This search covers 15 crystals of three elements. The goal is a band gap of 0.71 eV within 0.10 eV, and we calculate candidates one at a time using PBEsol in PySCF. For the structures, we relied on a prior relaxation with HSE06.

Below is the mean atomic mass for all candidates, known before the search starts.

| candidate | mean atomic mass (u) |
|---|---|
| AgGaS2 (P3m1) | 60.43 |
| BaAl2O4 (P6_322) | 36.47 |
| ZrSnO4 (P-4m2) | 45.66 |
| RhSbSe (P2_13) | 101.21 |
| BaGa2O4 (P6_322) | 48.68 |
| BaTiO3 (R3m) | 46.64 |
| SrHfO3 (I4/mcm) | 62.82 |
| AlAuS2 (P3m1) | 72.02 |
| ZrSnO4 (Pmmn) | 45.66 |
| CsRbS (P4/nmm) | 83.48 |
| LaNbS4 (C2/c) | 60.01 |
| Ru4Si3Ge (R3) | 70.15 |
| BaZrO3 (cubic perovskite) | 55.31 |
| BaAgP (P6_3/mmc) | 92.06 |
| SrZrO3 (I4/mcm) | 45.37 |

In earlier results for crystals of three elements, the ones whose mean atomic mass is higher mostly have a band gap that is smaller, so the mean atomic mass is a useful guide here.

The first candidate is CsRbS, and its band gap comes out as 1.77 eV.

The result is too high, so the next mean atomic mass should be higher. RhSbSe has 101.21 u. It gives 0.77 eV.

That matches the target of 0.71 eV, and the search ends after two runs.